**Crystals that contain aluminium: screening for a target minimum direct gap**

Which of 12 crystals that contain aluminium has a minimum direct gap of 2.4 eV, within 0.1 eV? We calculate the minimum direct gap one candidate at a time with PBEsol in SIESTA 5.4.2.

Each candidate comes with a known mean atomic mass, listed below.

| candidate | structure | mean atomic mass (u) |
|---|---|---|
| Al3In5N8 | Cmm2 | 48 |
| Al2In4Sb3As3 | C2 | 92 |
| AlO | I4/mmm | 21 |
| Al3InO6 | C2/m | 29 |
| TaAlO4 | Pc | 45 |
| Al2GaAs3 | P3m1 | 58 |
| LaAl2BiO6 | R32 | 50 |
| NaMg2AlTe4 | I-42m | 76 |
| AlIn2Sb3 | Imm2 | 104 |
| AlGaIn2O6 | P-6m2 | 42 |
| Cs2AlCuCl6 | P-3m1 | 57 |
| Al2GaAs3 | Imm2 | 58 |

The choice follows a trend from earlier results for crystals that contain aluminium: where the mean atomic mass is higher, the minimum direct gap is mostly smaller.

We start with LaAl2BiO6, which gives 2.8 eV. To bring the value down, we take Al2GaAs3 (P3m1), a crystal with a higher mean atomic mass of 58 u. The result is 1.1 eV. Too low. We therefore turn to Cs2AlCuCl6, whose mean atomic mass is lower at 57 u, and obtain 2.4 eV. This crystal is the one the search looks for, so it ends here.